For GaInSe2 (single layer), the share of Ga replaced by Al is sought that gives a formation energy of -0.5059 eV/atom, with a tolerance of 0.0030 eV/atom. All runs use PBEsol in GPAW. Only the settings 0, 33.3, 66.7 and 100 % are available for the calculations.

Starting at 33.3 %, the calculation yields -0.5275 eV/atom. The result lies below the target. A single run cannot indicate the direction of change, so a second is made at 100 %, returning -0.5646 eV/atom.

Wrong direction, reversed. Next run at 0 %: -0.5047 eV/atom. This meets the target of -0.5059 eV/atom within the tolerance, and the search stops here. Interpolation between runs: exactly -0.5059 eV/atom at about 1.8 %.

The following table lists the runs in full, in the order in which they were done.

| share replaced (%) | formation energy (eV/atom) |
|---|---|
| 33.3 | -0.5275 |
| 100 | -0.5646 |
| 0 | -0.5047 |